The task is to find which of 9 crystals that contain gallium has a formation energy of -0.484 eV/atom, within 0.030 eV/atom. We calculate the formation energy for one candidate at a time with r2SCAN in GPAW. We start from the mean nearest-neighbour distance of each candidate, which earlier calculations provide. The table shows the values.

| candidate | mean nearest-neighbour distance (Å) |
|---|---|
| Mg2AlGaAu4 (P-6m2) | 2.71 |
| GaH2F (P4/mmm) | 1.77 |
| KMg2Ga (F-43m) | 3.23 |
| AlGaS2 (I4/mcm) | 2.44 |
| GaMo (P2_13) | 2.52 |
| GaInTe2 (I4/mcm) | 2.83 |
| Ga3AgAs2Te2 (P-4m2) | 2.55 |
| LiGa2Rh (Heusler) | 2.61 |
| AlGa2Co3 (I4/mmm) | 2.46 |

The choice is guided by what earlier results show for crystals that contain gallium: where the mean nearest-neighbour distance is larger, the formation energy is mostly higher as well. For GaH2F, the first crystal we try, the result is -0.735 eV/atom. That is too low, so we move to a crystal with a larger mean nearest-neighbour distance: AlGaS2, at 2.44 Å. It gives -0.848 eV/atom. The result for AlGaS2 breaks the rule of thumb, a reminder that the mean nearest-neighbour distance is not the only factor. The search continues. To bring the result up, we choose GaInTe2, whose mean nearest-neighbour distance of 2.83 Å is larger. Its result is -0.364 eV/atom. A linear estimate from the last two results points to a mean nearest-neighbour distance of roughly 2.73 Å. The closest candidate left is Mg2AlGaAu4, at 2.71 Å, which gives -0.496 eV/atom. This crystal meets the target of -0.484 eV/atom within the tolerance, so we stop after four runs.